Searching crystals of four elements for a wanted formation energy

Among 12 crystals of four elements, the one with a formation energy of -1.88 eV/atom is to be found, to within 0.10 eV/atom. The candidates are calculated one at a time in Quantum ESPRESSO with PBEsol.

Each candidate has a known mean atomic mass, and these values are listed in the following table.

```
candidate    structure  mean atomic mass (u)
Cd5TeSe2S2        I4mm                  91.2
BaSrCa2F8         P2/m                  38.1
AlNi2Cu4Pt        R-3m                  74.2
GaSb2AsP2        I-4m2                  75.0
Ti2InTlS6         Pmm2                  60.7
Cs4TaGaCl12       R-3m                  67.1
CsKHfF6           P3m1                  51.6
Al2Ga2Se5S          Cm                  62.0
Al5Ga3C2O8          P1                  27.6
ZnAl2Ga2Pt         R3m                  75.6
Li2CuAgS2        P-6m2                  41.6
LaMgScO4          I4mm                  38.9
```

For crystals of four elements, the mean atomic mass and the formation energy have mostly risen together in earlier results: a higher mean atomic mass went with a higher formation energy. The next candidate is chosen on this basis. To begin with, the formation energy of Ti2InTlS6 is calculated. It is -0.76 eV/atom. This result is too high, so a crystal with a lower mean atomic mass is chosen next: Li2CuAgS2, whose mean atomic mass is 41.6 u. It gives -0.60 eV/atom. The result for Li2CuAgS2 has moved away from the target, against the rule of thumb. So mean atomic mass is not all that counts, and the search is continued. A lower mean atomic mass should bring the value down, so Al5Ga3C2O8 is chosen, with 27.6 u. Its result is -1.95 eV/atom. This crystal is therefore the one that was looked for, and the search is complete.